## Which of the crystals of four elements has the wanted formation energy

Which of 13 crystals of four elements has a formation energy of -0.45 eV/atom, within 0.10 eV/atom? The formation energy is calculated with PBEsol in VASP, one candidate at a time. The following table collects the volume per atom of the candidates from earlier calculations.

```
candidate    structure  volume per atom (Å³)
HfTi2MoN4        I-4m2                  10.0
ScZn2S3F         P-6m2                  15.2
HfSi2SnO8         Immm                  10.0
CaHf2SnO6         Amm2                  13.4
EuAl9PdRh        P-6m2                  18.4
Al2Ga2SbAs3       Fmm2                  24.2
Cd2Hg2SeS3        P3m1                  26.0
SrCaTi2O6        I-42m                  11.4
NaLaAu4O8          I-4                  13.4
Ba2RuBiO6        Fm-3m                  15.1
ZrHfTa2O8           Pm                  10.9
TlFeAg2S4          I-4                  22.2
Ba2Zr3PbO9      P4/mmm                  14.6
```

To choose among the candidates, we use what earlier results for crystals of four elements show: a larger volume per atom mostly comes with a higher formation energy.

For HfTi2MoN4, the first candidate, the calculated formation energy is -1.55 eV/atom.

The result falls short, and the next choice is Ba2RuBiO6, whose volume per atom of 15.1 Å³ is larger. It yields -1.93 eV/atom.

The rule of thumb fails for Ba2RuBiO6, whose result lies further from the target. Something besides the volume per atom plays a part, and the search continues. Since the result lies below the target, we turn to a crystal with a larger volume per atom. This is TlFeAg2S4, at 22.2 Å³, and it gives -0.16 eV/atom.

Because this is too high, we try EuAl9PdRh, which has a smaller volume per atom (18.4 Å³), and obtain -0.45 eV/atom.

That is within the tolerance of the target, and this crystal is the one we wanted.